A target band gap among crystals of 5 elements

One at a time, 13 crystals of 5 elements are calculated with r2SCAN in VASP until one has a band gap of 1.4 eV, within 0.1 eV. The structures had been relaxed beforehand with PBE. The candidates, with their known mean atomic mass:

```
candidate             mean atomic mass (u)
YAl4Ga2InO12 (R3)                       32
ZrHfNb2VN5 (Imm2)                       58
MgZnHg2Te2Se2 (Pmm2)                   113
SrTiSnPbO6 (F-43m)                      56
HfTiAlCuO6 (R3)                         41
AlAuPt10AsP (Pmm2)                     163
BaSrTiNbO6 (Pmmm)                       46
KNaTaNbO6 (Pmm2)                        43
CsAgH4SO5 (Cm)                          30
CoNiPt6Si4Ge4 (Cm)                     106
BaSr2CdFe2O6 (Cm)                       53
Al2In2SbAsP2 (Pm)                       68
MgZn2CdTe2Se2 (Cmm2)                    85
```

For crystals of 5 elements, earlier results link a higher mean atomic mass with a smaller band gap in most cases. That trend steers the choice of candidate.

First candidate: SrTiSnPbO6. It gives 3.3 eV.

That is too high, so next comes a crystal with a higher mean atomic mass: CoNiPt6Si4Ge4, at 106 u. It gives 0.0 eV.

Linear estimate from the last two results: a mean atomic mass of about 85 u. The closest remaining candidate is MgZn2CdTe2Se2, at 85 u. It gives 1.4 eV.

This crystal is the one sought. The search is complete after three runs.